This search looks for the share of V replaced by Ta at which the volume per atom of TiV3O8 (P2/m) hits 11.45 Å³ to within 0.10 Å³, using PET-OMat-S as implemented in UPET 0.3.1. The setup allows runs at 0, 33.3, 66.7 and 100 % and at nothing in between.

A first calculation at 33.3 % yields 11.03 Å³. Below target. To learn which way the value moves, we run at 66.7 % as well and obtain 11.70 Å³. We stop here with no setting that works. The results for 33.3 % and 66.7 % lie on either side of 11.45 Å³, and these two settings are next to each other, so there is nothing in between to try. Neither is within the tolerance. The closest is 66.7 %, giving 11.70 Å³, and a straight line between the two results crosses the target at about 54 %.